The target is a density of 4.245 g/cm³ ± 0.005 g/cm³ for CsScBr2Cl (P4/mmm). The biaxial strain in the (110) plane is varied, and each setting is evaluated with PBEsol in VASP. Only the settings 0, +0.75, +1.5 and +2.25 % can be used for the runs.

The first run, at +0.75 %, gave 4.211 g/cm³.

Because stretching a crystal usually lowers its density, a result that is too low indicates on which side the next setting lies. 0 % was therefore run, giving 4.247 g/cm³.

This lies within the tolerance, and the search was completed.

Interpolation between the runs indicates that exactly 4.245 g/cm³ would be reached at about +0.042 %.